## Selection among crystals of space group P2 that contain oxygen by lattice parameter b

A crystal with a lattice parameter b of 5.61 Å within 0.02 Å is sought among 8 crystals of space group P2 that contain oxygen. The calculations, performed one candidate at a time, employ SevenNet-l3i5+D3(BJ) in SevenNet. The candidates and their known mean atomic mass are listed as follows.

| candidate | mean atomic mass (u) |
|---|---|
| ZrSiO4 | 31 |
| SnSiO4 | 35 |
| YScTa2O8 | 52 |
| HfSiO4 | 45 |
| SiGeO4 | 27 |
| ZrHfTiSnO8 | 47 |
| LaYTa2O8 | 60 |
| LuScTaNbO8 | 52 |

As earlier results for crystals of space group P2 that contain oxygen show, candidates whose mean atomic mass is higher usually have a lattice parameter b that is larger as well. The search is steered by this trend.

The search starts with SnSiO4, which gives 5.17 Å. The value lies below the target. The next candidate, YScTa2O8, has a higher mean atomic mass of 52 u and gives 5.70 Å. From a straight line through the last two results, a mean atomic mass of about 49 u is expected to meet the target. The remaining candidate nearest to this is ZrHfTiSnO8, at 47 u, giving 5.60 Å. Accordingly, this is the crystal in question, and the search ends here.